Which of 12 crystals of space group I4/mmm has a mean nearest-neighbour distance of 2.28 Å, within 0.03 Å? The mean nearest-neighbour distance is calculated with PBEsol in the unnamed code for one candidate at a time.

Below, each candidate is listed with its mean atomic mass, which is already known.

```
candidate  mean atomic mass (u)
AlCu5Hg2                     93
V4Pd5                        82
SmMn2Si2                     63
Ti2MoN3                      39
SrVPb2                      138
W3As4                       122
Nb8Ru                        94
NbGe2                        79
SrO2                         40
HfF2                         72
LiCd2P2                      59
Ga4Ni                        68
```

Previous results for crystals of space group I4/mmm show mean atomic mass and mean nearest-neighbour distance rising mostly together, those with a higher mean atomic mass having a larger mean nearest-neighbour distance. This guides the selection. The first candidate is SrVPb2, whose mean nearest-neighbour distance comes out as 2.98 Å. The result is too high. The next candidate therefore has a lower mean atomic mass: HfF2, at 72 u, which gives 2.30 Å. This crystal is therefore the one sought, and the search ends.